**Dependence of the density of TiTaNb2C4 (P2/m) on strain along [100] under uniaxial stress**

At which strain along [100] under uniaxial stress does TiTaNb2C4 (P2/m) reach a density of 8.564 g/cm³, within 0.010 g/cm³? This is determined by calculations with PBE in CP2K 2026.2. Runs exist for 0, +1.5, +3 and +4.5 % only. Other settings are not covered.

At 0 %, the first calculation yields 8.787 g/cm³. +3 % is chosen next. The value so far is too high, and stretching a crystal usually lowers its density. The run with +3 % gives 8.642 g/cm³.

A straight line through the last two runs reaches the target at about +4.6 %. The nearest available setting is +4.5 %, which gives 8.569 g/cm³. This is within the tolerance, and the search ends.